Let's find, for MgPbP2 (I-42d), the strain along [001] under uniaxial stress at which the extinction coefficient at 589 nm is 0.836, allowing 0.010 either way. The calculations are done with HSE06 in VASP. Here the choice is fixed in advance: a run is possible at 0, +0.8, +1.6 and +2.4 % and at no other setting.

Our first run is at 0 %, and it returns 0.549. Because the first run used an extreme setting and undershot, every remaining candidate lies on the same side. Next up is +0.8 %, and it comes out at 0.621. Right direction, but not far enough yet. Next is +1.6 %, further along, with 0.714. If the change were linear, the target would be at about +2.65 %. Nearest to that is +2.4 %, and the run there gives 0.834. So we are within the tolerance of the target and can stop here.